Among 12 films that contain sodium, we look for an ionisation energy of 5.4 eV within 0.1 eV, calculating one candidate after another with HSE06@PBE in GPAW 26.7.0. Before these calculations, all structures were relaxed with a different method, PBE. The table lists the band gap for each candidate, taken from earlier calculations.

```
candidate            crystal structure                     film  band gap (eV)
CsNaCl2(11-20)                    R-3m                    4.4 Å            5.7
Na3AsS4(001)                   P-42_1c                    7.2 Å            3.3
NaS2(110)                        I-42d                    3.4 Å            3.4
Na4ZrCO6(100)                       C2                    9.3 Å            4.4
KNa2AuO2(001)                     Pnnm                    5.9 Å            2.3
NaSbSeS(11-20)                     R3m                   10.2 Å            1.6
Na2Te(110)                antifluorite                   12.9 Å            2.7
Cs3RbNa2Au6Se6(010)                  –  11 Å, Na at the surface            2.3
NaGe2N3(110)                    Cmc2_1                   10.1 Å            3.1
NaS(10-10)                       P-62m                    4.4 Å            2.3
RbNaHI(110)                       P4mm                   12.3 Å            4.1
Na3HF2(001)                       C2/m                    6.3 Å            4.9
```

The choice is guided by earlier results for films that contain sodium: where the band gap is larger, the ionisation energy is mostly higher as well.

1. We begin with Na3HF2(001), which gives 5.6 eV.
2. To bring the value down, the next candidate has a smaller band gap. This is Na4ZrCO6(100) at 4.4 eV, giving 5.6 eV.
3. This is too high, so the next candidate has a smaller band gap: RbNaHI(110), with 4.1 eV. It gives 5.4 eV.

This is within the tolerance, so this crystal is the one sought.